This section asks one question. What strain along [1-100] under uniaxial stress gives TiSeS (P-3m1) a volume per atom of 19.044 Å³, within 0.020 Å³? Runs with PBE+D3(BJ) in VASP 6.6.1 settle it. Only the settings -2, -1, 0, +1 and +2 % are available for runs.

First, a run at +2 %. It gives 19.405 Å³. The value so far is too high. It is known that stretching a crystal usually gives it more volume. The next run therefore used 0 % and gave 19.165 Å³. The last two runs define a straight line. It meets the target near -1.0 %. The nearest setting we can use is -1 %, which gives 19.049 Å³. The result lies within the tolerance. No further runs are needed.